At which biaxial strain in the (001) plane does LiZrCuS3 (Cmcm) attain a volume per atom of 18.827 Å³ (tolerance 0.040 Å³)? This is addressed with PBE calculations performed in GPAW. Calculations are available only at the following settings: 0, +0.75, +1.5 and +2.25 %.

Starting at 0 %, the calculation returns 18.370 Å³. The result so far is too low. Given that stretching a crystal usually gives it more volume, +0.75 % is chosen next and yields 18.610 Å³. Taking the last two results as linear gives about +1.43 % for the target. The nearest available setting is +1.5 %, with 18.851 Å³. The target of 18.827 Å³ is thus reached within tolerance after three runs.